A chosen volume per atom for Al2CuAuSe4 (I-4), reached by varying the pressure

We look for the pressure that brings the volume per atom of Al2CuAuSe4 (I-4) to 22.40 Å³ (tolerance 0.06 Å³), calculating with HSE06 in VASP. The choice is limited to 0, 1, 2 and 4 GPa. Settings in between can't be run.

We start at 1 GPa and get 22.70 Å³. We are too high at the moment. Since pressure lowers the volume per atom, 4 GPa is the sensible next step. It comes out at 21.84 Å³. The linear estimate from the last two runs is about 2.0 GPa. The closest available setting is 2 GPa, and it gives 22.40 Å³. Good enough. The search is finished.